Among 13 crystals of space group C2/c, a crystal with a band gap of 5.02 eV, within 0.20 eV, was sought. Candidates were calculated one after another with revTPSS in VASP 6.6.1. Before these calculations, all structures had been relaxed using PBE.

The known values of mean atomic mass for the candidates were:

\begin{tabular}{lr}
\hline
candidate & mean atomic mass (u) \\
\hline
Mg3Sc2N4 & 24 \\
YTaO4 & 56 \\
TaNbW2 & 160 \\
TiGa2O5 & 33 \\
Mg3Ga2N4 & 30 \\
CaMgSi2O6 & 22 \\
HfTaMoC3 & 82 \\
TiNbVN3 & 39 \\
Cs3GaP2 & 88 \\
K3GaP2 & 41 \\
HfTaVC3 & 74 \\
HfTaWC3 & 97 \\
Mg3In2N4 & 40 \\
\hline
\end{tabular}

In earlier results for crystals of space group C2/c, those with a higher mean atomic mass had mostly shown a smaller band gap. The candidates were selected on this basis.

The first candidate was HfTaMoC3, with a band gap of 0.00 eV. A result that low called for a lower mean atomic mass. The next candidate, CaMgSi2O6, with a mean atomic mass of 22 u, gave 5.05 eV. With this result, the crystal that had been sought was found after two runs.